We look for the share of Nb replaced by Ta at which Nb2N (P-31m) has a formation energy of −0.9379 eV/atom, within 0.0020 eV/atom. All runs use PBE in Quantum ESPRESSO 7.5. The available settings are limited to 0, 33.3, 66.7, 83.3 and 100 %.

The first result, at 0 %, is −0.9567 eV/atom. Result of the first run: too low, at the end of the range of settings. The search therefore continues on the one remaining side, with 33.3 %, which gives −0.9493 eV/atom.

A straight line through the last two runs reaches the target at about 85 %. The nearest available setting, 83.3 %, gives −0.9303 eV/atom. A linear estimate from the last two runs puts the target near 63 %. We run at 66.7 %, the closest available setting, and get −0.9377 eV/atom. The target, −0.9379 eV/atom, is met within tolerance. Search complete.

Each run from this report appears below in the sequence in which it was made.

| share replaced (%) | formation energy (eV/atom) |
|---|---|
| 0 | −0.9567 |
| 33.3 | −0.9493 |
| 83.3 | −0.9303 |
| 66.7 | −0.9377 |